### Screening crystals of three elements by elastic constant C33

Which of 10 crystals of three elements has an elastic constant C33 of 286 GPa, within 10 GPa? This is found by calculations with PBEsol in the unnamed code, one candidate at a time.

The volume per atom of each candidate is known from earlier calculations. The values are listed below.

\begin{tabular}{lrr}
\hline
candidate & structure & volume per atom (Å³) \\
\hline
Ta2GaC & R3m & 13.95 \\
Si3Ge2Sn3 & R3m & 25.93 \\
AlGaO3 & R3c & 9.10 \\
Mg2Ni3B & R-3m & 11.43 \\
Mn3ZnGe2 & P6/mmm & 14.34 \\
AlAgTe2 & P3m1 & 26.12 \\
CuAu5Sn6 & P-3m1 & 21.78 \\
Mo2SiC & P-6m2 & 12.28 \\
LiOsO3 & R-3c & 9.73 \\
KAsO2 & R-3m & 14.07 \\
\hline
\end{tabular}

It has been found for crystals of three elements that, where the volume per atom is larger, the elastic constant C33 is mostly lower. This guides the search. The first candidate is AlGaO3. Its elastic constant C33 comes out as 393 GPa. Too high a value is found. Next comes KAsO2, whose volume per atom is larger, at 14.07 Å³. The result is 164 GPa. From a straight line through the last two results, about 11.42 Å³ is expected for the volume per atom. Mg2Ni3B is nearest among those left, with 11.43 Å³. It gives 286 GPa. The crystal sought has therefore been found.